Using PET-OMat-S+D3(BJ) in UPET, the mean nearest-neighbour distance of 14 crystals of space group C2/m is calculated one at a time until one comes to 2.8819 Å, within 0.0400 Å. We already know the mean atomic mass of all the candidates. They are listed here:

| candidate | mean atomic mass (u) |
|---|---|
| SiSn3O8 | 42.7 |
| ZrSnN2Cl2 | 51.5 |
| BiSbTe2S | 123.6 |
| As2Te2S | 87.4 |
| GeSn2Se6 | 87.1 |
| LiCrO2 | 22.7 |
| AlGaO3 | 28.9 |
| Zr3HfS8 | 59.1 |
| SnO2 | 50.2 |
| Mg2As2O7 | 28.2 |
| MgSiO3 | 20.1 |
| ScAlO3 | 24.0 |
| Sb2As2Te3Se2S | 96.6 |
| HfSn3S8 | 65.9 |

Earlier results for crystals of space group C2/m show that those with a higher mean atomic mass mostly have a larger mean nearest-neighbour distance, so I used that to guide the choice.

I started with HfSn3S8, which gave 2.5662 Å.

The result lies below the target. The next candidate was Sb2As2Te3Se2S, with a higher mean atomic mass of 96.6 u, and it gave 2.7289 Å.

A straight line through the last two results puts the target at a mean atomic mass of about 125.5 u. Of the candidates left, BiSbTe2S comes nearest, at 123.6 u, and it gave 2.9496 Å.

The short version is that the search found nothing. Its guiding rule and the values we have so far point to a mean atomic mass between 96.6 u and 123.6 u for the crystal we are after. Among the candidates still untried, none has a value in that interval. Of everything we computed, BiSbTe2S was nearest, at 2.9496 Å.